Identification of a crystal with a given shear modulus among crystals that contain erbium

For 16 crystals that contain erbium, the shear modulus is not yet known. The crystal that reaches 43.58 GPa, within 4.00 GPa, is located by calculating the candidates successively with PET-OMat-S in UPET 0.3.1. Listed below is the mean nearest-neighbour distance of each candidate, as found in earlier calculations.

```
candidate   structure  mean nearest-neighbour distance (Å)
ErYInCd         F-43m                                 3.23
ErNbC2           R-3m                                 2.32
ErZrC4           Pmmm                                 1.90
ErYGaCd         F-43m                                 3.15
ErY3Ni4Sb4      P-43m                                 2.74
ErZrHf2          Pmm2                                 3.19
ErScGaAu        F-43m                                 3.02
ErYZnCd         F-43m                                 3.17
ErSbO4          I-4m2                                 2.03
ErYCdAg         F-43m                                 3.19
ThErAu2          Pmma                                 3.03
ErNi4Re         F-43m                                 2.56
ErTiC4           Pmmm                                 1.85
GdErV2O8        I-4m2                                 1.84
ErScC4           Pmmm                                 1.88
LiErTa       P6_3/mmc                                 2.80
```

Within crystals that contain erbium, earlier calculations show that a lower shear modulus mostly accompanies a larger mean nearest-neighbour distance. Candidates are chosen with this in mind.

The first calculation concerns ErTiC4, and the result is 110.52 GPa. Since the value is too high, LiErTa is calculated next, its mean nearest-neighbour distance (2.80 Å) being larger. The result is 23.14 GPa. Drawing a straight line through the last two points, one expects the target at a mean nearest-neighbour distance of roughly 2.58 Å. ErNi4Re, with 2.56 Å, lies nearest to this and yields 44.80 GPa. Its value lies within the tolerance, and this crystal is accordingly the one that was sought. The search required three runs.